## Adjusting biaxial strain in the (0001) plane to obtain a given minimum direct gap for NiO2 (P-3m1)

At which biaxial strain in the (0001) plane does the minimum direct gap of NiO2 (P-3m1) reach 0.942 eV, within 0.007 eV? Calculations with PBE+D3(BJ) in VASP 6.6.1 are used to answer this. Calculations are available at -1.5, -0.75, 0, +0.75 and +1.5 % and at no other settings.

A first calculation is made at 0 % and returns 1.018 eV. Because one result cannot indicate the direction, and this one lies above the target, a second point at +0.75 % is calculated. It comes out at 0.980 eV. According to a straight line through the two most recent results, the target lies at about +1.50 %. Since the nearest setting available is +1.5 %, the next run is made there and gives 0.941 eV. The target of 0.942 eV is thereby met within the tolerance, after three runs in all.